## Worked exercise: screening crystals that contain titanium for a given elastic constant C11

Out of 9 crystals that contain titanium, the aim was to find one with an elastic constant C11 of 421.93 GPa, allowing 8.00 GPa. Candidates were calculated one after another with SevenNet-0 in SevenNet 0.13.0. The mean nearest-neighbour distance of each candidate was already known from earlier calculations and is listed below.

```
candidate     structure  mean nearest-neighbour distance (Å)
TiAl             P4/mmm                               2.8289
Ti2SnPbO6         Fm-3m                               2.1445
TiFeSb     half-Heusler                               2.5595
TiCo6Mo          P4/mmm                               2.5283
TiSi3C4            P3m1                               1.9079
Ti2VCN2           P-3m1                               2.1090
Ca2ZrTiO6        P4/mmm                               2.1456
TiNbWN3            P3m1                               2.1318
TiTaCo9Mo          P4mm                               2.5309
```

Among crystals that contain titanium, earlier results showed that the elastic constant C11 was mostly lower where the mean nearest-neighbour distance was larger. The search followed this trend. For the first candidate, TiCo6Mo, the calculation gave 298.13 GPa. The last value fell short of the target, so TiNbWN3, with its smaller mean nearest-neighbour distance of 2.1318 Å, was calculated next, giving 418.99 GPa. The result was within the tolerance of the target, which identified this crystal as the one sought.